A target change in volume per atom among point defects in crystals that contain rubidium

Among 13 point defects in crystals that contain rubidium, we look for one with a change in volume per atom of 0.9 % ± 0.1 %. Candidates are calculated one by one with r2SCAN in VASP 6.6.1. Earlier calculations give the distance to the site's neighbours of each candidate:

| candidate | crystal structure | defect | mean distance to neighbours (Å) |
|---|---|---|---|
| RbIO3 | R3m | 14.3% Ba | 3.060 |
| CsRbH2 | P4/mmm | K-doped, cell of 32 atoms | 3.132 |
| Rb2SnBr6 | Fm-3m | Pb-doped, cell of 36 atoms | 2.712 |
| RbAu | CsCl type | Hg-doped, cell of 32 atoms | 3.690 |
| Rb2TeBr6 | Fm-3m | Cs-doped, cell of 36 atoms | 3.885 |
| Rb2NaFeF6 | Fm-3m | K-doped, cell of 40 atoms | 2.946 |
| RbKAl2Ge2O8 | P3 | 4.17% H | 1.857 |
| RbNiCl3 | P6_3/mmc | Sb-doped, cell of 30 atoms | 2.629 |
| Rb2ZnNiCl6 | P-3m1 | Ba-doped, cell of 30 atoms | 3.465 |
| RbKIBr | P4/mmm | Se-doped, cell of 32 atoms | 3.434 |
| RbCaF3 | cubic perovskite | K-doped, cell of 35 atoms | 3.132 |
| Rb2MoO4 | C2/m | N-doped, cell of 28 atoms | 1.849 |
| RbBr | rock salt | 25% S | 3.441 |

Guide: among point defects in crystals that contain rubidium, earlier results link a larger distance to the site's neighbours with a smaller change in volume per atom in most cases.

Se-doped RbKIBr is calculated first and gives -1.0 %.

Too low, so next a crystal with a smaller distance to the site's neighbours: K-doped Rb2NaFeF6, at 2.946 Å. It gives -0.7 %.

Since the value is too low, the next candidate has a smaller distance to the site's neighbours: Sb-doped RbNiCl3, with 2.629 Å. Result: 4.5 %.

The last two results give a linear estimate of about 2.848 Å for the distance to the site's neighbours. Among the rest, Pb-doped Rb2SnBr6 (2.712 Å) is nearest. It gives 0.8 %.

This is the crystal sought, and the search stops here after four runs.